**Searching crystals of space group I4/mmm for a chosen volume per atom**

Among 11 crystals of space group I4/mmm, one with a volume per atom of 15.87 Å³ is sought. The tolerance is 0.60 Å³. Calculations run one by one with VASP and PBE+U.

Already known for all candidates is the mean atomic mass. It appears in the table.

| candidate | mean atomic mass (u) |
|---|---|
| Fe6PbO8 | 45 |
| K3Fe2F7 | 30 |
| Ba4EuHf4S13 | 83 |
| Ca4V3RuO12 | 30 |
| Ba5Cr2BiO10 | 64 |
| Ba2CrWO6 | 61 |
| Eu2NiHg10 | 182 |
| Li2La2Mn3O10 | 36 |
| Ba2CoBiO6 | 64 |
| Sr2NbVO6 | 42 |
| Sr5Cr3O10 | 42 |

Among crystals of space group I4/mmm, a higher mean atomic mass mostly goes with a larger volume per atom. This rule comes from earlier results. It is used to pick the next candidate.

The search starts with Eu2NiHg10. The result is 26.55 Å³.

The target is lower. Hence Ba4EuHf4S13 is tried, whose mean atomic mass is lower at 83 u. Its value is 25.72 Å³.

The value is too high. The search moves to a lower mean atomic mass. For K3Fe2F7, with 30 u, the result is 15.89 Å³.

This result meets the target of 15.87 Å³. The search ends with this crystal.